Target: a mean nearest-neighbour distance of 1.96 Å for LuYO3 (P3m1), within 0.02 Å, set by share of Lu replaced by Al. Runs use r2SCAN in VASP 6.6.1. The choice of setting is restricted to 0, 33.3, 66.7 and 100 %.

A first run at 33.3 % yields 2.06 Å. Too high. One run gives no direction, so a second is made at 66.7 %: 2.01 Å. Not far enough yet. Continuing to 100 % gives 1.95 Å. This meets the target within the tolerance, and no further runs are needed.